# Finding the biaxial strain in the (010) plane that gives Ga2In2SbP3 (Cm) its target strain normal to the plane

This search fixes the biaxial strain in the (010) plane for which Ga2In2SbP3 (Cm) reaches a strain normal to the plane of −2.3 %, give or take 0.3 %. Calculations: MACE-MPA-0, MACE. The setup allows runs at -3, -1.5, +1.5 and +3 % and at no other settings.

At −3 % the calculation returns 2.7 %. So far the value is too high, and a crystal that is stretched in a plane usually gets thinner across it. This points to +1.5 % as the next setting. It gives −1.2 %. From the last two runs a straight line gives roughly +2.8 %. We take +3 % as the nearest setting. Result: −2.4 %. That lies close enough to −2.3 %, and the search ends after three runs.